### Selection of crystals that contain magnesium by minimum direct gap

The search seeks, among 11 crystals that contain magnesium, one with a minimum direct gap of 1.738 eV to within 0.100 eV, calculating each candidate in turn with PBEsol in VASP.

Earlier calculations give the following formation energies for the candidates.

\begin{tabular}{lrr}
\hline
candidate & structure & formation energy (eV/atom) \\
\hline
MgSnPbS3 & I4mm & -0.7712 \\
Mg5Se4S & R3m & -1.2486 \\
Mg2ZnO3 & I4/mmm & -2.3484 \\
CaMgW2S8 & I-4 & -0.7015 \\
Mg3Zn2O5 & I4/mmm & -2.2481 \\
Na2MgCl4 & Pbam & -1.8741 \\
Mg2Zn3Se5 & R3m & -0.8711 \\
MgSnP2 & I-42d & -0.2929 \\
Mg6TeSe3S2 & Pm & -1.1934 \\
MgZnO2 & C2 & -2.1087 \\
Mg2Zn3CdO6 & Pmmm & -1.7666 \\
\hline
\end{tabular}

Candidates are selected according to a trend among crystals that contain magnesium: earlier results show that a higher formation energy mostly goes with a smaller minimum direct gap.

The first candidate, MgSnPbS3, gives a minimum direct gap of 0.482 eV. Too low, so the search turns to a lower formation energy, choosing Mg5Se4S (−1.2486 eV/atom), which gives 2.529 eV. From the last two results, a linear estimate gives a formation energy of about −1.0641 eV/atom. The closest candidate left is Mg6TeSe3S2 (−1.1934 eV/atom), which gives 1.702 eV. The search ends here, as this crystal fulfils the requirement.